Using MACE 0.3.16 with MACE-MPA-0, candidates from 9 crystals that contain oxygen are calculated one by one until the volume per atom matches 13.74 Å³ within 0.30 Å³. The following table gives the mean atomic mass, which is known in advance for all candidates:

```json
[
  {"candidate": "NbSnPb2O6 (Fm-3m)", "mean atomic mass (u)": 72.20},
  {"candidate": "GdO (zinc blende)", "mean atomic mass (u)": 86.62},
  {"candidate": "NbIr2WO8 (Pmmm)", "mean atomic mass (u)": 65.76},
  {"candidate": "KLaNb2O6 (I-42m)", "mean atomic mass (u)": 45.98},
  {"candidate": "BeSiCO (Pm)", "mean atomic mass (u)": 16.28},
  {"candidate": "Ca4TaNbAl2O12 (I4/mmm)", "mean atomic mass (u)": 34.01},
  {"candidate": "RbCaHfNbO6 (F-43m)", "mean atomic mass (u)": 49.29},
  {"candidate": "Ge2N2O (C2/m)", "mean atomic mass (u)": 37.85},
  {"candidate": "CuPbSO (Pmmm)", "mean atomic mass (u)": 79.70}
]
```

In earlier results for crystals that contain oxygen, crystals with a higher mean atomic mass mostly show a larger volume per atom. That is the rule used here to select candidates. Starting with KLaNb2O6, the result is 13.32 Å³. Too low. A higher mean atomic mass is needed, so RbCaHfNbO6 (49.29 u) is next, giving 13.80 Å³. This crystal matches the target of 13.74 Å³ within the tolerance, so it is the one we were looking for.